**Which strain along [001] under uniaxial stress gives LiF (rock salt) the wanted volume per atom**

I want to know at which strain along [001] under uniaxial stress the volume per atom of LiF (rock salt) reaches 7.886 Å³, within 0.005 Å³. I answer this with r2SCAN+D4 calculations in VASP. The available runs cover -0.8, 0, +0.8 and +1.6 % and nothing in between.

The run at −0.8 % comes out at 7.792 Å³. At this point the value was too low, and it is known that stretching a crystal usually gives it more volume. Following that, I tried +0.8 %, which gave 7.857 Å³. Drawing a straight line through the last two results puts the target at about +1.51 %. At +1.6 %, the nearest setting I can use, the result is 7.889 Å³. That is within the tolerance, so I ended the search here after three runs.